# Finding the pressure that gives AlCuI3Br (Cm) a prescribed lattice parameter a

The question to be answered is at which pressure the lattice parameter a of AlCuI3Br (Cm) reaches 12.7266 Å, within 0.0200 Å. It is answered by calculations with LDA in CP2K 2026.2. Only a limited set of settings is available for the calculations, namely 0, 0.5, 1 and 1.5 GPa.

A first run is made at 0 GPa, and a value of 13.0156 Å is obtained. It is known that pressure usually shortens the lattice parameters. With the current value too high, the setting is therefore moved to 1 GPa, and 12.7156 Å is obtained. Since this lies within the tolerance, no further run is needed.